The question for ScNbSe4 (P-6m2) is at which biaxial strain in the (0001) plane its density of states near the Fermi level reaches 1.18 states/eV per atom, within 0.01 states/eV per atom. We answer it with optB86b-vdW calculations in VASP. The crystal structures had been relaxed beforehand with PBE+D3(BJ). Keep in mind that the calculations can only be done at -2.4, -1.2, 0, +1.2 and +2.4 %.

Starting point: -2.4 %, which gives 0.94 states/eV per atom. Too low at the very first setting, which was already at the edge of the range. So the search can only continue on one side, and -1.2 % is the next stop. It returns 0.99 states/eV per atom. The straight line through the two most recent runs hits the target around +3.4 %. At +2.4 %, the nearest available setting, we get 1.18 states/eV per atom. The search ends here, since this is within the tolerance. Total: three runs.